In this part I wanted to find out which of 10 crystals that contain selenium has a density of states near the Fermi level of 0.38 states/eV per atom, within 0.02 states/eV per atom. I calculated the density of states near the Fermi level for one candidate at a time with optB88-vdW in SIESTA. Before these calculations, I had relaxed the crystal structures with r2SCAN+D3(BJ). The candidates and their known mean atomic mass are given in the following table.

| candidate | structure | mean atomic mass (u) |
|---|---|---|
| NbWSe3S | P3m1 | 91 |
| Pt2SnSe6 | P-3m1 | 109 |
| HfTeSe | P2_1/m | 128 |
| SnTeSe | P2_1/m | 108 |
| NbSnSe2S2 | P3m1 | 72 |
| NaGaTeSe | P6_3mc | 75 |
| ZrHfTeSe3 | P3m1 | 106 |
| TiTeSe | P2_1/m | 85 |
| Pt3Te4Se2 | Cm | 139 |
| HfWSe3S | P3m1 | 105 |

I chose the next candidate based on earlier results for crystals that contain selenium, where a higher mean atomic mass usually comes with a lower density of states near the Fermi level. My first calculation was for Pt2SnSe6, with a result of 0.10 states/eV per atom. Because the result was too low, I looked for a lower mean atomic mass and chose TiTeSe at 85 u. I got 0.38 states/eV per atom. That meets the target of 0.38 states/eV per atom within the tolerance, so this is the crystal I wanted, found after two runs.